To find out which biaxial strain in the (001) plane brought the volume per atom of Si5GeN8 (I-4) to 10.055 Å³ (within 0.010 Å³), I did a series of calculations in Quantum ESPRESSO with PBEsol. I was limited to runs at 0, +1, +2 and +3 %, so no intermediate settings were tried.

I started at 0 %, which gave 9.886 Å³.

Since stretching a crystal usually gives it more volume and the current value was too low, the next run went to +2 %. That run gave 10.060 Å³.

Since that was close enough to 10.055 Å³, no further runs were needed.

An interpolation between the calculated points gave about +1.94 % for exactly 10.055 Å³.